**W3Se2S4 (Cm): solving for the share of S replaced by Cl that yields a given lattice parameter b**

The question here is at which share of S replaced by Cl the lattice parameter b of W3Se2S4 (Cm) reaches 3.184 Å, within 0.001 Å. We answer it with PBE+D3(BJ) calculations in the unnamed plane-wave code. The settings available for a run are 0, 5, 8.33 and 12.5 %, and nothing in between.

To begin, we calculate at 5 %. The result is 3.192 Å. Too high so far. A second run at 8.33 % will show which direction to take, and it gives 3.189 Å. A linear estimate from the last two runs suggests 13.9 %. The nearest setting on offer is 12.5 %, and it gives 3.184 Å. This is within the tolerance of the target, so the search stops here.